Among 10 antimony-doped crystals that contain nitrogen, we look for a gap between filled and empty levels of 0.289 eV within 0.040 eV. Candidates are run one after another, with r2SCAN in the unnamed plane-wave code. Earlier calculations give the change in volume per atom of each candidate. They are listed below.

| candidate | crystal structure | defect | change in volume (%) |
|---|---|---|---|
| Mg2PN3 | Cmc2_1 | Sb-doped, cell of 48 atoms | 2.82 |
| CuPN2 | I-42d | Sb-doped, cell of 40 atoms | 3.53 |
| InN | wurtzite | Sb-doped, cell of 36 atoms | 5.03 |
| Ge2SnN4 | P2_1/m | Sb-doped, cell of 42 atoms | 2.20 |
| ScN | P6_3/mmc | Sb-doped, cell of 32 atoms | 7.12 |
| Hf3N4 | I-43d | Sb-doped, cell of 28 atoms | 1.80 |
| LiGe2N3 | Cmc2_1 | Sb-doped, cell of 36 atoms | 2.73 |
| SiGe2Sn3N8 | Pm | Sb-doped, cell of 42 atoms | 0.85 |
| MnSiN2 | Pna2_1 | Sb-doped, cell of 32 atoms | 3.75 |
| SiGe5N8 | Pm | Sb-doped, cell of 28 atoms | 2.71 |

In antimony-doped crystals that contain nitrogen, a larger gap between filled and empty levels mostly goes with a larger change in volume per atom, according to earlier results. This guides the search.

The first candidate is Sb-doped MnSiN2. Its gap between filled and empty levels comes out as 0.429 eV. Since the result is too high, the next candidate has a smaller change in volume per atom: Sb-doped Mg2PN3, at 2.82 %, giving 0.938 eV. This breaks the rule of thumb: Sb-doped Mg2PN3 lands further from the target. The change in volume per atom is only a rough guide. The search goes on. Since the result is too high, the next candidate has a smaller change in volume per atom: Sb-doped Hf3N4, at 1.80 %, giving 0.000 eV. Fitting a straight line to the last two results points to about 2.11 % in change in volume per atom. Among those left, Sb-doped Ge2SnN4 is nearest with 2.20 %. Its result is 0.000 eV. Since the result is too low, the next candidate has a larger change in volume per atom: Sb-doped LiGe2N3, at 2.73 %, giving 0.304 eV. The result meets the target of 0.289 eV, so this is our crystal.